## A search of magnesium vacancies for a specified defect formation energy

From 10 magnesium vacancies, a crystal is to be identified whose defect formation energy is 1.85 eV, within 0.30 eV. The defect formation energy is obtained one candidate at a time from PBEsol calculations in the unnamed plane-wave code.

The values of outward shift of the neighbours from earlier calculations are collected in the following table.

```
candidate     crystal structure                                                                             defect  mean outward shift of neighbours (Å)
MgSc                  CsCl type                                                       Mg vacancy, cell of 31 atoms                                 −0.08
MgIn2O4                  spinel                                                       Mg vacancy, cell of 27 atoms                                  0.16
Mg4Si2GeSnN8                 P1                                         Mg vacancy (site 2 of 4), cell of 31 atoms                                  0.09
MgCdSiSnO6                   R3                                                       Mg vacancy, cell of 69 atoms                                  0.11
MgCdTe2                    P3m1                                                       Mg vacancy, cell of 35 atoms                                 −0.25
LiMg14Sn                   Amm2                                         Mg vacancy (site 6 of 7), cell of 31 atoms                                 −0.04
LiMg14Zr                   Amm2                                         Mg vacancy (site 1 of 7), cell of 31 atoms                                 −0.03
YMgAg                     P-62m                                         Mg vacancy (9-fold site), cell of 26 atoms                                 −0.25
LaMg7                    P4/mmm  Mg vacancy (site 2 of 4), +2% biaxial strain in the (001) plane, cell of 63 atoms                                  0.00
Mg2TeS                     P3m1                                Mg vacancy (next to 1 S and 3 Te), cell of 35 atoms                                 −0.30
```

Earlier results for magnesium vacancies show that those with a larger outward shift of the neighbours mostly have a higher defect formation energy. This guides the choice of candidates. The search begins with the Mg vacancy in LiMg14Zr. Its defect formation energy is calculated to be 0.83 eV. Since the value is too low, a candidate with a larger outward shift of the neighbours is chosen, namely the Mg vacancy in Mg4Si2GeSnN8 (0.09 Å). The calculation gives 6.72 eV. A straight line through the last two results puts the target at an outward shift of the neighbours of about −0.01 Å. Of the crystals left, the Mg vacancy in LaMg7 comes nearest, with 0.00 Å. It gives 1.76 eV. This crystal is therefore the one sought, and the search ends.